The question is which share of Ga replaced by In gives GaAlP2 (R3m) a lattice parameter a of 3.85 Å, within 0.01 Å. Runs at several settings with PET-OMat-S+D3(BJ) in UPET answer it. For reference, the available settings are 0, 33.3, 66.7 and 100 %, and no others.

The search starts at 100 %, with a result of 4.00 Å. A value above the target at the outermost setting leaves settings on one side only. The next, 33.3 %, yields 3.90 Å. Since the change was in the right direction but too small, we continue to 0 %, which yields 3.85 Å. That is close enough to the target of 3.85 Å, and the search stops here.